**Finding the pressure at which Ge2SiN4 (Cc) reaches a target band gap**

The band gap of Ge2SiN4 (Cc) should come to 2.66 eV, within 0.03 eV. Calculations in GPAW 26.7.0 with PBEsol show at which pressure this happens. Runs are possible only at 0, 4, 8 and 16 GPa.

The first run, at 0 GPa, gives 2.49 eV. The opening run takes an extreme setting. Its value comes out too low, so only the settings on one side stay in play. Next is 4 GPa, which gives 2.67 eV. This meets the target of 2.66 eV within the tolerance, and the search stops.